Finding the biaxial strain in the (001) plane that gives MgO2 (Pa-3) a desired maximum zone-centre phonon frequency without LO shift

The question addressed here is at which biaxial strain in the (001) plane the maximum zone-centre phonon frequency without LO shift of MgO2 (Pa-3) reaches 1014 cm⁻¹, within 2 cm⁻¹, and it is answered by HSE06 calculations in the unnamed plane-wave code. Calculations are available only at -4.5, -3, -1.5 and 0 %, so the answer can be given only in terms of these settings.

The search begins at 0 %, where the calculation yields 982 cm⁻¹. The opening run used a setting at the limit of the range, and its value turned out to be too low. This left only one side of the range open, so the search moved on to -1.5 %, where the value was 993 cm⁻¹. From a straight line through the last two results, the target should be reached at about -4.4 %, and the run at the nearest available setting, -4.5 %, yields 1013 cm⁻¹. This lies within the tolerance of the target, and the search therefore ends here.